The task is to determine the biaxial strain in the (0001) plane that brings the volume per atom of CrMoCN (P3m1) to 9.240 Å³ within 0.030 Å³. All runs use PBEsol in VASP 6.6.1. Only the settings -2, -1, 0, +1 and +2 % can be run.

The first run, at 0 %, gives 9.046 Å³. Stretching a crystal usually gives it more volume. With the value too low, this points to +2 % as the next setting. Result: 9.327 Å³. Drawing a straight line through the last two points puts the target near +1.4 %. The run at +1 %, the closest available setting, gives 9.186 Å³. The results for the adjacent settings +1 % and +2 % enclose 9.240 Å³, yet each lies outside the tolerance. The closest result belongs to +1 % and amounts to 9.186 Å³. Joining the two results by a straight line gives an estimate of about +1.4 % for the target.